We searched for the share of Si replaced by Ta that gave SiGe (zinc blende) a volume per atom of 21.4 Å³, within 0.2 Å³. The calculations used r2SCAN in GPAW 26.7.0. Runs were possible only at 0, 25, 50, 75 and 100 %.

First we tried 50 %. That gave 23.4 Å³. That was too high. One run did not show which way to go, so we tried 25 %. It gave 22.7 Å³. The direction was right and the step too short. So we tried 0 %, further on. The value was 21.5 Å³. The result was close enough to the target of 21.4 Å³. The search ended after three runs.